Calculations with PBE in GPAW determine the biaxial strain in the (100) plane at which Mg2Cd3HgTe6 (Cm) has a minimum direct gap of 0.716 eV, to within 0.008 eV. The available settings are limited to 0, +1, +2 and +3 %.

First run, at +3 %: 0.649 eV.

The first run used the setting at one end of the range, and its value came out too low. That leaves only the settings on one side, so +2 % is tried next. It gives 0.713 eV. This is within tolerance. The search ends.